**Determination of the biaxial strain in the (111) plane at which AlAs (zinc blende) attains a target in-plane stress**

For AlAs (zinc blende), the biaxial strain in the (111) plane giving an in-plane stress of -1.757 GPa, with a tolerance of 0.300 GPa, was searched for. The calculations were carried out at the PBEsol level using GPAW. Only the settings -2, -1, +1 and +2 % can be used for the runs.

The search was started at -2 %. The result was -3.351 GPa.

So far the result is too low. It is known that more stretching needs more tensile stress. Accordingly, +1 % is chosen as the next setting, and 1.529 GPa is obtained.

Drawing a straight line through the last two points yields about -1.0 % for the target. The next run was therefore performed at -1 %, giving -1.626 GPa.

The tolerance is met, and the search is concluded with three runs in total.